We searched among 14 films that contain zinc for one with a work function of 3.748 eV, within 0.090 eV, calculating the work function of one candidate at a time with PBE in Quantum ESPRESSO.

Before the search, we gathered the mean nearest-neighbour distance of each candidate from earlier calculations:

```
candidate	crystal structure	film	mean nearest-neighbour distance (Å)
LaZn2InAs(100)	P4/nmm	4.7 Å	2.80
ZnO(110)	rock salt	13.8 Å	2.10
SrZnPdSi2(100)	I-4m2	4.3 Å	2.53
ZnHg2(0001)	–	7 Å, Hg at the surface	2.63
BaHfZn2(110)	P4/mmm	9.9 Å	2.94
ZnPd3(0001)	P6_3/mmc	9.0 Å	2.72
Mg3Zn2O5(100)	C2/m	17.5 Å	2.06
Sr2ZnNiP2F2(100)	–	8 Å, Ni at the surface	2.33
SrHfZn2(110)	P4/mmm	9.8 Å	2.90
Zn2NiCu(110)	P4/mmm	7.7 Å	2.50
Hf4ZnSi(100)	I422	13.2 Å	2.73
Zn3CuAg(11-20)	P3m1	8.5 Å	2.54
Mn2ZnAl(110)	P4/mmm	7.7 Å	2.61
MnZn3(111)	Cu3Au type	4.4 Å	2.60
```

Earlier data on films that contain zinc showed a larger mean nearest-neighbour distance mostly paired with a smaller work function. The next candidate was chosen with this in mind. We began with Hf4ZnSi(100) and obtained 3.093 eV. The last value fell short of the target, so SrZnPdSi2(100), with its smaller mean nearest-neighbour distance of 2.53 Å, was calculated next, giving 3.114 eV. Since the value was below the target, the search moved to a smaller mean nearest-neighbour distance with Sr2ZnNiP2F2(100), at 2.33 Å, which gave 3.764 eV. With the value inside the tolerance around the target of 3.748 eV, this crystal was the answer, found after three runs.